At what strain along a shortest lattice vector under uniaxial stress does the ionisation energy of Sb2Se3 (single layer) come to 5.24 eV, within 0.01 eV? This is answered by calculations with PBEsol, carried out in VASP. Calculations exist at 0, +1, +2 and +4 %. Settings in between were not run.

The first setting tried is 0 %, and the result is 5.16 eV. The first run used a setting at one end of the available range, and its value came out too low. Only settings on one side of it remain, so the next run uses +1 %. It gives 5.21 eV.

From a straight line through the last two points, the target lies at about +1.6 %. The run at +2 %, which is closest to that, gives 5.26 eV. Between the neighbouring settings +1 % and +2 %, the result passes through the target of 5.24 eV. Neither of the two results is within the tolerance, however, so no setting is accepted. The closest result comes from +2 % and is 5.26 eV. A linear estimate places the target at about +1.6 %.